The task is to find the thickness of a film with (001) faces that gives TiCoSi (Pnma) a density of states near the Fermi level of 1.171 states/eV per atom within 0.006 states/eV per atom. Each run is a rev-vdW-DF2 calculation in CP2K. All geometries come from an earlier relaxation with PBE. Only 3.4, 6.9, 10.3 and 13.8 Å are available as settings for the runs.

Starting at 6.9 Å, the result is 1.155 states/eV per atom. That is too low, and one run does not show which way to go, so the second run is at 10.3 Å. It gives 1.094 states/eV per atom. Since the result moved the wrong way, the search turns around to 3.4 Å. The value there is 1.171 states/eV per atom. This is close enough to 1.171 states/eV per atom, and the search ends after three runs.